Target: a lattice parameter b of 3.999 Å for Ge8Te3Se2S3 (C2/m), within 0.006 Å. Setting varied: pressure. Each run is calculated with PBE in GPAW 26.7.0. Only the settings 0, 1.5, 3, 4.5 and 6 GPa are supported for runs.

A first calculation at 0 GPa gives 4.038 Å. 3 GPa is chosen next because the value is too high and pressure usually shortens the lattice parameters. The calculation returns 3.973 Å. From the last two runs, a linear estimate places the target at about 1.8 GPa. At 1.5 GPa, the nearest setting available, the result is 4.003 Å. That lies within the tolerance, which ends the search.